## Crystals of three elements screened by bulk modulus

Of 14 crystals of three elements, one with a bulk modulus of 59.52 GPa, within 9.00 GPa, is sought. Each candidate is calculated in turn with PET-MAD-S 1.6 in UPET.

For each candidate, the mean nearest-neighbour distance is already available from earlier calculations:

```json
[
  {"candidate": "Ga3In2As5 (C2)", "mean nearest-neighbour distance (Å)": 2.4948},
  {"candidate": "AlGa2N3 (Immm)", "mean nearest-neighbour distance (Å)": 2.0562},
  {"candidate": "Ti8CN3 (P2/m)", "mean nearest-neighbour distance (Å)": 2.0798},
  {"candidate": "SnPbSe2 (P4/mmm)", "mean nearest-neighbour distance (Å)": 3.0559},
  {"candidate": "CuAg2Sn (P2_1/m)", "mean nearest-neighbour distance (Å)": 2.7447},
  {"candidate": "Zn3CdS4 (P3m1)", "mean nearest-neighbour distance (Å)": 2.3547},
  {"candidate": "CaSn3Se4 (Pm-3m)", "mean nearest-neighbour distance (Å)": 3.0064},
  {"candidate": "Cs3RbF4 (Pm-3m)", "mean nearest-neighbour distance (Å)": 2.9681},
  {"candidate": "Cd2HgSe3 (P3m1)", "mean nearest-neighbour distance (Å)": 2.6609},
  {"candidate": "Ti3CN2 (P-3m1)", "mean nearest-neighbour distance (Å)": 2.1215},
  {"candidate": "WMoB4 (P-6m2)", "mean nearest-neighbour distance (Å)": 1.9384},
  {"candidate": "In3BN4 (P-43m)", "mean nearest-neighbour distance (Å)": 1.8268},
  {"candidate": "Na6BiP (P-6m2)", "mean nearest-neighbour distance (Å)": 2.9501},
  {"candidate": "Ga5AsN4 (I-4m2)", "mean nearest-neighbour distance (Å)": 2.0048}
]
```

Trend for crystals of three elements from earlier results: larger mean nearest-neighbour distance, mostly lower bulk modulus. The candidates are chosen accordingly.

Starting with Ti3CN2, the bulk modulus comes out as 251.92 GPa.

Since the last result is too high, the next candidate has a larger mean nearest-neighbour distance: SnPbSe2, at 3.0559 Å, giving 48.33 GPa.

The linear estimate for the mean nearest-neighbour distance is about 3.0045 Å, and of the remaining candidates CaSn3Se4 comes nearest, with 3.0064 Å. It gives 51.47 GPa.

The target is 59.52 GPa, and this crystal meets it. Total: three runs.